### Finding the shear strain between [001] and [010] that gives KLaTi2O6 (Pmm2) a target minimum direct gap

At what shear strain between [001] and [010] does KLaTi2O6 (Pmm2) reach a minimum direct gap of 2.032 eV, within 0.006 eV? I worked it out with PBE calculations in CP2K. All geometries had been relaxed with PBEsol before I ran these calculations. Runs are only possible at 0, +1.8, +3.6 and +5.4 %, so I'll stick to those.

At 0 % the first calculation gives 2.050 eV.

With the first run placed at one end of the range of settings and its result too high, all remaining candidates lie on a single side. Among them, +1.8 % comes next, and it gives 2.028 eV.

That falls inside the tolerance, and the search took two runs in total.